This page records a search for the share of K replaced by Rb that brings the lattice parameter a of K3TaO8 (I-42m) to 6.794 Å (tolerance 0.010 Å), using PBEsol as implemented in VASP. Calculations are available only at 0, 33.3, 66.7 and 100 %.

At 66.7 %, the initial calculation yields 7.014 Å. As the value exceeds the target and the direction is not yet known, the next run is placed at 100 %. It gives 7.063 Å. The previous step increased the distance from the target. A run on the other side, at 33.3 %, gives 6.899 Å. The last step went in the right direction but not far enough, so the next run is at 0 %, which gives 6.796 Å. This value meets the target within the tolerance, and the search is therefore complete.